## Which of the crystals of two elements has the wanted band gap?

The goal is a band gap of 3.053 eV, within 0.100 eV. There are 14 crystals of two elements to choose from, and each is calculated with LDA in SIESTA only when needed. Before these calculations, the structures had been relaxed with another method, HSE06+D3. Each candidate's mean atomic mass is given below. It does not need to be calculated:

| candidate | mean atomic mass (u) |
|---|---|
| RuO4 (C2/c) | 33 |
| InSe (R3m) | 97 |
| SnS2 (P2_1/c) | 61 |
| NbS3 (P-1) | 47 |
| SiS2 (P2_1/c) | 31 |
| Sb2Se3 (Pnma) | 96 |
| H4C5 (P2_1/c) | 7 |
| BiSe2 (C2/m) | 122 |
| Te2C (Pbcn) | 89 |
| As2Se3 (Pnma) | 77 |
| GaSe (P-6m2) | 74 |
| GeS2 (P2_1/c) | 46 |
| InSe (P-6m2) | 97 |
| As2Se3 (C2/m) | 77 |

The choice is guided by earlier results for crystals of two elements, where a smaller band gap is mostly found together with a higher mean atomic mass.

We start with SnS2. Its band gap comes out as 1.889 eV. Too low. A lower mean atomic mass is needed, so SiS2 (31 u) is next, giving 2.988 eV. SiS2 meets the target of 3.053 eV with 2.988 eV, after two runs.